The question addressed here is at which biaxial strain in the (0001) plane the minimum direct gap of GaAlN2 (P3m1) reaches 2.184 eV, within 0.006 eV, and calculations with VASP 6.6.1 at the PBE level are used to answer it. In practice this question can only be addressed at -1, 0, +1 and +2 %, since these are the only settings at which runs are possible.

The first run, at 0 %, gives 2.287 eV. This value is too high, and since a single run cannot show which direction to take, a second run is made at +1 %, giving 2.243 eV. A straight line through the last two runs reaches the target at about +2.3 %, and the nearest available setting, +2 %, gives 2.186 eV. Since 2.186 eV, obtained at +2 %, meets the target of 2.184 eV, the search concludes after three runs.

All of the runs mentioned in this section appear in the table below, listed in the order they were performed.

```
strain (%)  minimum direct gap (eV)
0                             2.287
1                             2.243
2                             2.186
```